We seek the biaxial strain in the (0001) plane at which Si2Ge5Sn (R3m) has an in-plane stress of 2.0 GPa, within 0.2 GPa. The answer comes from PET-OMAD-S calculations in UPET. The available settings are -1.5, -0.75, +0.75 and +1.5 %. No others can be used.

We start at -0.75 %. The result is -1.1 GPa.

A value that is too low calls for a change of setting. Since more stretching needs more tensile stress, the change went toward +1.5 %. This gave 2.0 GPa.

This meets the target of 2.0 GPa within the tolerance. The search ends after two runs.